Tuning the product of resistivity and mean free path of La (fcc) through the biaxial strain in the (001) plane

At which biaxial strain in the (001) plane does the product of resistivity and mean free path of La (fcc) come to 7.16 ×10⁻¹⁶ Ω m², within 0.02 ×10⁻¹⁶ Ω m²? This is determined here by calculations with PBE, carried out in SIESTA. The crystal structures used here had been relaxed beforehand with PBEsol. Runs can be performed at -2, -1, 0, +1 and +2 %, and at no settings in between.

Starting from 0 %, the first result is 7.08 ×10⁻¹⁶ Ω m². The result falls short of the target, and one run is not enough to tell which way to go. At +1 %, the second run yields 7.16 ×10⁻¹⁶ Ω m². The result lies within the tolerance, and the search is complete after two runs.